This search runs through 15 crystals that contain selenium one by one. It stops at a transverse speed of sound of 1.95 km/s, within 0.04 km/s. All calculations use PBEsol in the unnamed plane-wave code.

Each candidate has a volume per atom from earlier calculations. These are listed below.

```
candidate    structure  volume per atom (Å³)
GeSe               R3m                  21.8
GeSn2Te3Se          Cm                  29.2
Zn4TeSe2S        I-42m                  22.8
InAgTeSe            P1                  23.9
Pb2SeS            R-3m                  27.0
Sn3TeSe2          C2/c                  27.8
In3Ag3TeSe5         Cm                  22.4
Ge4Te2SeS         P2/m                  22.9
Ga3CuP2Se2       P-4m2                  20.8
Ta2SeSN2          P4mm                  13.1
Zn3TeSeS          Imm2                  23.0
Mg2TeSe          P-6m2                  23.0
BeCdHgSe3         P3m1                  24.4
BeCdSeS           Pmm2                  20.4
GaCd2AgSeS3         Cm                  23.6
```

The choice is guided by earlier results for crystals that contain selenium. There, a larger volume per atom usually means a lower transverse speed of sound.

The first candidate is BeCdHgSe3. Its transverse speed of sound comes out at 1.68 km/s. The result is too low. Next is GeSe, with a smaller volume per atom (21.8 Å³). It gives 2.43 km/s. A straight line through the last two results puts the target at a volume per atom of about 23.5 Å³. Of the remaining candidates, GaCd2AgSeS3 comes nearest, at 23.6 Å³. It gives 1.92 km/s. This is the crystal sought. The search ends.